BeCu (CsCl type): volume per atom against share of Be replaced by Zn

At what share of Be replaced by Zn does the volume per atom of BeCu (CsCl type) reach 11.6 Å³, within 0.1 Å³? To be settled by PBEsol calculations in VASP 6.6.1. Only 0, 33.3, 66.7 and 100 % can be run, and nothing else is available.

First run at 100 %: 12.4 Å³. An end setting was used first and its value is too high. Only one side is left to search, and 33.3 % comes next, with 10.5 Å³.

A straight line through the last two runs reaches the target at about 72 %. Nearest available setting is 66.7 %, which gives 11.5 Å³. This is close enough to 11.6 Å³, so the search ends here, after three runs.